Finding the biaxial strain in the (0001) plane that gives Ca3VAs2C (P-6m2) the wanted mean nearest-neighbour distance

At which biaxial strain in the (0001) plane does Ca3VAs2C (P-6m2) have a mean nearest-neighbour distance of 2.565 Å? We accept a deviation of 0.001 Å. The calculations use PBEsol in VASP. Only the settings 0, +1, +2 and +3 % can be used for the runs.

At 0 %, the first run gives 2.563 Å. So far the result is too low. We use a known fact here: stretching a crystal usually moves its atoms apart. This points to +1 %, which gives 2.568 Å. The search ends without a match. The results for 0 % and +1 % enclose 2.565 Å, but both miss the tolerance. We report 0 %, which gives 2.563 Å. A straight line between the two points gives roughly +0.4 %.